Which of 8 crystals of space group P3m1 has an effective hole mass of 0.19 mₑ, within 0.04 mₑ? The effective hole mass is calculated with PBE+D4 in VASP, one candidate at a time.

The table below collects the band gap of the candidates, as found in earlier calculations.

```
candidate    band gap (eV)
Ga3InSe2S2           0.939
Ga3InTe2Se2          0.343
Ga3InSe4             0.603
Cd2BrCl3             2.864
Mg2BrCl3             4.590
Ga3InS4              1.278
Zn2BrCl3             3.211
Ca2BrCl3             4.983
```

Among crystals of space group P3m1, a larger band gap has mostly gone with a larger effective hole mass in earlier results, and the search uses this as a guide.

For the first candidate, Mg2BrCl3, the calculated effective hole mass is 0.87 mₑ.

The result lies above the target. The next candidate therefore has a smaller band gap: Cd2BrCl3, at 2.864 eV, which gives 1.08 mₑ.

For Cd2BrCl3, the value moved away from the target. The band gap is evidently not the only factor, and the search continues. With the value too high, a candidate with a smaller band gap follows. Ga3InSe4, whose band gap is 0.603 eV, gives 0.18 mₑ.

The search ends here, as this crystal is the one that was looked for.